The share of In replaced by Al at which the band gap of GaIn3O6 (R3) reaches 2.7 eV, within 0.2 eV, was sought by calculations at the PBEsol level with Quantum ESPRESSO 7.5. The accessible settings are restricted to 0, 33.3, 66.7 and 100 %, and no runs are possible at any other value.

The starting point was 0 %, for which 1.3 eV was found. A value below the target was obtained in the first run, which used a setting at one end of the range. The search is therefore continued on the one remaining side, with 66.7 %. The result is 3.1 eV.

With the target lying between the results for 0 % and 66.7 %, the next calculation was performed at 33.3 %, which gave 2.1 eV. The target of 2.7 eV is bracketed by the results for 33.3 % and 66.7 %, two neighbouring settings, yet it is not met within the tolerance by either. Of the two, 66.7 % comes closest, with 3.1 eV. If a straight line is drawn between the results, the target is reached at about 53 %.